## Tuning the lattice parameter a of LaNbO4 (C2/c) by pressure

At what pressure is the lattice parameter a of LaNbO4 (C2/c) equal to 7.233 Å, within 0.010 Å? PET-OMAD-S calculations in UPET give the answer. Runs are possible only at the following settings: 0, 4, 8 and 12 GPa.

At 0 GPa the result is 7.328 Å. 8 GPa comes next, because pressure usually shortens the lattice parameters and the value so far is too high. It gives 7.202 Å. The target sits between the runs at 0 GPa and 8 GPa, so the next run is at 4 GPa, with 7.250 Å. The search ends without a match. The target of 7.233 Å falls between the results for 4 GPa and 8 GPa, which are adjacent settings, and both miss the tolerance. 4 GPa comes closest at 7.250 Å. Linear interpolation puts the target near 5.4 GPa.